This search aims to identify, among 11 crystals that contain hafnium, one whose elastic constant C12 equals 143.6 GPa within 5.0 GPa. The elastic constant C12 of each candidate is computed individually with PET-OMat-S in UPET 0.3.1.

For each candidate, the formation energy has already been calculated. The values are as follows.

```
candidate          formation energy (eV/atom)
Hf2CrWN2 (P4mm)                        -1.144
HfAlWC (P-6m2)                         -0.417
HfTaNbN3 (I4mm)                        -1.260
Zr2HfCN2 (P-3m1)                       -1.567
HfTaNb2N4 (P-6m2)                      -1.254
Hf2V2SiGe (P4mm)                       -0.668
Zr2HfIn (Heusler)                      -0.045
HfNbSi2 (R-3m)                         -0.403
ZrHf2C2N (P3m1)                        -1.316
HfSi2C3 (I-4m2)                        -0.084
Hf3VWC5 (R3m)                          -0.657
```

Earlier results for crystals that contain hafnium show that those with a higher formation energy mostly have a lower elastic constant C12. This guides the choice of candidates. For Hf2V2SiGe, the first candidate, the result is 175.1 GPa. Because the result lies above the target, the choice falls on a crystal with a higher formation energy, namely HfAlWC (-0.417 eV/atom). The calculated value is 95.7 GPa. Joining the last two results by a straight line places the target near a formation energy of -0.568 eV/atom. Among the candidates left, Hf3VWC5 (-0.657 eV/atom) is the closest, and its calculation yields 146.0 GPa. This satisfies the tolerance, so the crystal is the one sought. The search required three runs in total.